We seek the biaxial strain in the (0001) plane that brings the density of InBSbP (R3m) to 5.06 g/cm³, within 0.02 g/cm³, using PET-OMat-S calculations in UPET 0.3.1. Given: calculations can be carried out at -1.5, 0, +1.5 and +3 % and at no intermediate or further setting.

Starting at 0 %: 5.18 g/cm³. The value so far is too high. Since stretching a crystal usually lowers its density, the next setting is +1.5 %, on the side this indicates. It gives 5.06 g/cm³. The target is 5.06 g/cm³, and this result is within the tolerance. Total: two runs.